Among 12 crystals of space group P4/mmm that contain silver, one is sought whose density lies within 0.30 g/cm³ of 9.49 g/cm³. Candidates are calculated one after the other, using PET-OMAD-S in UPET 0.3.1. The mean atomic mass of each candidate is already known and listed below.

| candidate | mean atomic mass (u) |
|---|---|
| KAgBr2 | 76.69 |
| TiAgIr2 | 135.04 |
| KAg | 73.48 |
| Ti2CuAg | 66.79 |
| Zn2CuAg | 75.54 |
| CdCu2Ag | 86.84 |
| In4Ni3Ag | 92.90 |
| Al4CuAg | 46.56 |
| Al5Ag3 | 57.31 |
| Al3Ag | 47.20 |
| AlCuAg2 | 76.57 |
| AgRu3 | 102.77 |

Among crystals of space group P4/mmm that contain silver, those with a higher mean atomic mass mostly have a higher density. The search uses this as a guide.

The first candidate is KAgBr2. Its density comes out at 4.57 g/cm³. The value falls short. Moving to a higher mean atomic mass, the next candidate is AgRu3 (102.77 u). It gives 12.06 g/cm³. The last two points, joined by a straight line, reach the target near a mean atomic mass of 93.82 u. In4Ni3Ag is the nearest candidate left (92.90 u). It gives 9.66 g/cm³. The search ends with this crystal, after three runs. Its result is within the tolerance.